Which thickness of a film with (110) faces brings the mean nearest-neighbour distance of Cu (fcc) to 2.4780 Å, within 0.0008 Å, was established by successive PET-OMat-S calculations with UPET 0.3.1. Only the settings 5.1, 6.3, 7.6 and 8.9 Å can be examined, as the runs are restricted to these values.

At 6.3 Å, the initial run yields 2.4842 Å. Since the value exceeds the target and one run gives no indication of direction, the next calculation is placed at 5.1 Å, yielding 2.4781 Å. This lies within the tolerance, and the search ended there.